We seek the pressure at which CaTi2GeO6 (Fm-3m) has a volume per atom of 11.16 Å³, to within 0.02 Å³, and we use PBEsol in Quantum ESPRESSO to find it. The calculations cover only the settings 0, 3, 6 and 9 GPa.

At 0 GPa, the starting point, the calculation yields 11.34 Å³. So far the value is too high. Given that pressure lowers the volume per atom, the search turns to 6 GPa, where the calculation yields 11.01 Å³. A straight line through the two latest runs meets the target near 3.3 GPa. The closest setting on offer is 3 GPa. It returns 11.17 Å³. Here the result reaches the target of 11.16 Å³ within the tolerance, and the search ends.